Finding the thickness of a film with (100) faces that gives MgSiO3 (C2/m) the electron affinity I want

The question is at which thickness of a film with (100) faces the electron affinity of MgSiO3 (C2/m) reaches 3.268 eV, within 0.008 eV, and PBEsol calculations in VASP are used to find it. The choice is restricted to 5.2, 10.3, 15.5 and 20.7 Å, since those are the only settings at which runs can be made.

Starting at 5.2 Å, the calculation yields 3.451 eV. The first run used the setting at the very end of the range, and its result was too high, so the search continued with the settings on the only side left, beginning with 15.5 Å. It gave 3.287 eV. The change was in the right direction, though not enough of it, so the next run continues to 20.7 Å. The result is 3.267 eV. That meets the target within the tolerance, so we can stop here.